Task for WS2 (single layer): tune the biaxial strain in its plane until the maximum zone-centre phonon frequency without LO shift hits 441.1 cm⁻¹, within 0.6 cm⁻¹. All runs use r2SCAN in VASP 6.6.1. The setup allows runs at -0.75, 0, +0.75 and +1.5 % and at no other settings.

We begin with 0 %, which yields 437.6 cm⁻¹. The result lies below the target. To find out which way to go, we run at -0.75 % and get 441.1 cm⁻¹. The value is close enough to 441.1 cm⁻¹, so the search closes after two runs.